Which strain along [010] under uniaxial stress brings the volume per atom of Nb12Al3In (Pmmm) to 17.65 Å³, give or take 0.01 Å³? The answer comes from r2SCAN calculations in VASP. The data set covers -1.5, -0.75, 0, +0.75 and +1.5 % and no intermediate settings.

The first run, at −1.5 %, gives 17.61 Å³.

It is known that stretching a crystal usually gives it more volume. With the current value too low, the next setting is −0.75 %, and it gives 17.65 Å³.

That result is close enough to 17.65 Å³, and the search stops after two runs.